Adjusting the share of Sb replaced by P to set the Young's modulus of GaIn3Sb4 (Amm2)

We seek the share of Sb replaced by P at which GaIn3Sb4 (Amm2) has a Young's modulus of 58 GPa, to within 1 GPa, and determine it with PBEsol calculations in VASP 6.6.1. Only a discrete set of settings can be examined here, namely 0, 25, 50, 75 and 100 %.

We begin at 75 % and obtain 81 GPa. Since the value is too high and a single run gives no direction, a further run follows at 100 %. It gives 92 GPa. Drawing a straight line through the last two results, we expect the target at about 23 %. The closest setting we can use is 25 %. It gives 58 GPa. This is close enough to the target, and no further run is needed.